# MgTe (rock salt): strain along [111] under uniaxial stress required for a given volume per atom

For MgTe (rock salt), the volume per atom is to be brought to 24.28 Å³, within 0.02 Å³, by choice of strain along [111] under uniaxial stress. Each run is a calculation with PET-OMAD-S+D3(BJ) in UPET. The calculations are restricted to the settings -2, -1, 0, +1 and +2 %.

The search begins at 0 %, where the value is 24.48 Å³. The last result is too high, and stretching a crystal usually gives it more volume. Accordingly, -2 % is tried next. It yields 24.28 Å³. The result lies within the tolerance, and the search stops here, after two runs.